## Selecting among crystals with the rock-salt structure that contain selenium by formation energy

The aim is to identify one of 11 crystals with the rock-salt structure that contain selenium with a formation energy of −0.43 eV/atom, accurate to 0.07 eV/atom, and SevenNet-l3i5 calculations in SevenNet are carried out candidate by candidate. As a starting point, the volume per atom of every candidate is available from earlier calculations, and these values are given in the following table.

```
candidate,volume per atom (Å³)
MgSe,20.892
SrSe,31.267
LaSe,28.436
SnSe,27.833
BaSe,37.379
YSe,24.194
PbSe,30.083
CuSe,16.841
CaSe,26.562
PdSe,18.912
InSe,26.139
```

Among crystals with the rock-salt structure that contain selenium, earlier results indicate that a larger volume per atom mostly goes together with a lower formation energy, which served as a guide in selecting the next candidate. BaSe is taken as the first candidate and yields −2.06 eV/atom. As the result falls short of the target, the search turns to a crystal with a smaller volume per atom, namely InSe (26.139 Å³), and obtains −0.43 eV/atom. The calculation for InSe gives −0.43 eV/atom, which meets the target, so two runs suffice.